Candidate search by maximum zone-centre phonon frequency without LO shift across crystals of three elements

Target: a maximum zone-centre phonon frequency without LO shift of 1040 cm⁻¹, within 20 cm⁻¹, among 12 crystals of three elements. Each candidate is calculated in turn with PET-OMat-S in UPET 0.3.1. The table below lists the mean nearest-neighbour distance of each candidate, taken from earlier calculations.

| candidate | structure | mean nearest-neighbour distance (Å) |
|---|---|---|
| PdWSi | I4mm | 2.56 |
| Nb2InC | P6_3/mmc | 2.41 |
| NaGeI3 | P2_1/m | 2.86 |
| FeRe3Si4 | R3 | 2.38 |
| Nb2V3Mo3 | Pmm2 | 2.65 |
| AlCuO2 | P6_3/mmc | 1.89 |
| TiAlC2 | P4/mmm | 2.15 |
| CrMoO6 | P4/mmm | 1.88 |
| Na3CrI6 | P-31c | 2.91 |
| Mg3ZnO4 | Cmmm | 2.13 |
| ScVGe2 | Pmn2_1 | 2.59 |
| W3SeO12 | P4 | 1.86 |

Among crystals of three elements, a larger mean nearest-neighbour distance has mostly gone with a lower maximum zone-centre phonon frequency without LO shift in earlier results, and the search uses this as a guide.

The first candidate is Mg3ZnO4, and its maximum zone-centre phonon frequency without LO shift comes out as 546 cm⁻¹.

Too low. Moving to a smaller mean nearest-neighbour distance, the next candidate is W3SeO12 (1.86 Å), which gives 1030 cm⁻¹.

That matches the target of 1040 cm⁻¹, and the search ends after two runs.